To locate the strain along [0001] under uniaxial stress giving a density of 5.21 g/cm³ (within 0.01 g/cm³) for SiSn2C (P3m1), a series of PBE calculations was run in GPAW. The grid of settings comprised -1.2, 0, +1.2 and +2.4 % only.

A first calculation was made at 0 % and gave 5.27 g/cm³. The run so far had given a value that was too high. The next setting, +2.4 %, was taken on the side indicated because stretching a crystal usually lowers its density. It yielded 5.20 g/cm³. This lay close enough to the target of 5.21 g/cm³, and the search stopped after two runs. Interpolation between the runs placed exactly 5.21 g/cm³ at about +2.06 %.